This search looks for the pressure that brings the volume per atom of Sr3SbAs (Pm-3m) to 36.54 Å³, to within 0.10 Å³, using PBEsol in Quantum ESPRESSO 7.5. Runs are available at 0, 0.5, 1, 1.5 and 2 GPa and at no other settings.

The first run, at 0.5 GPa, gives 37.57 Å³. It is known that pressure lowers the volume per atom. Since the value found so far is too high, the search shifts accordingly to 1 GPa, where the result is 37.03 Å³. On a linear estimate, the target lies at about 1.45 GPa. The nearest setting that can be used is 1.5 GPa, and it gives 36.52 Å³. The result sits close enough to the target to count as a hit, and the search finishes after three runs.